This search looks for the pressure at which the density of KCl (rock salt) comes to 2.370 g/cm³, within 0.030 g/cm³. Each run uses PBEsol in VASP. Only the values 0, 2, 4 and 8 GPa can be sampled in the calculations.

A first run at 0 GPa yields 2.031 g/cm³. The last value was too low. It is known that pressure raises the density. This points to 2 GPa as the next setting. The run gave 2.215 g/cm³. A linear estimate from the last two runs puts the target near 3.7 GPa. The closest setting is 4 GPa. It gives 2.356 g/cm³. The result is within the tolerance, so the search stops. In total we made three runs.